A change in volume per atom of -0.45 %, within 0.10 %, is sought among 10 point defects in crystals that contain sulfur. For this purpose, the candidates are calculated individually with the unnamed code at the r2SCAN+D4 level. Values of distance to the site's neighbours from earlier calculations are given below for all candidates.

```
candidate   crystal structure                      defect  mean distance to neighbours (Å)
Ga2S3                      Cc  Sb-doped, cell of 40 atoms                            2.585
MgZnCd2S4                  Pm                    6.25% Cl                            2.664
ZnAg2SiS4                  Pc  In-doped, cell of 32 atoms                            2.628
Mg2Zn3S5                  R3m  In-doped, cell of 40 atoms                            2.600
In2SeS2                I4_1md  Po-doped, cell of 40 atoms                            2.878
MgS                 rock salt                     3.7% As                            2.655
LiAuS                    Fddd  Zn-doped, cell of 24 atoms                            2.371
CdHgS2                    R3m  Ga-doped, cell of 28 atoms                            2.306
Al2Ga2Se3S               P3m1  Bi-doped, cell of 48 atoms                            2.717
CaCu2S2                 P-3m1   O-doped, cell of 45 atoms                            2.417
```

In earlier results for point defects in crystals that contain sulfur, the distance to the site's neighbours and the change in volume per atom mostly increase together. This relation, limited to point defects in crystals that contain sulfur, served as a guide in the search.

Starting with MgZnCd2S4 with 6.25% Cl, a value of 1.70 % is obtained. Since the value is too high, the search moves to a smaller distance to the site's neighbours. For Ga-doped CdHgS2, with 2.306 Å, -0.77 % is obtained. Assuming a linear relation between the last two points, the target corresponds to a distance to the site's neighbours of roughly 2.352 Å. Among the candidates left, Zn-doped LiAuS is closest at 2.371 Å, and it yields -0.47 %. As this value lies within the tolerance of the target, the search among the crystals was concluded with this candidate.